At which strain along [1-100] under uniaxial stress does the band gap of InSe (P6_3/mmc) come to 0.84 eV? We accept results within 0.01 eV. The calculations use r2SCAN+D3(BJ)-ATM in the unnamed code. Only the following settings are possible for the runs: -1, 0, +1 and +2 %.

The first result, at 0 %, is 0.88 eV.

This is too high. One run does not show which way to go. So we make a second run at -1 %. It gives 0.94 eV.

A straight line through the last two runs reaches the target at about +0.7 %. The nearest setting we can use is +1 %. It gives 0.81 eV.

0 % and +1 % are neighbouring settings. Their results enclose the target of 0.84 eV. Still, both miss the tolerance. The nearer result is for +1 %, at 0.81 eV. A straight line between them meets the target at about +0.6 %.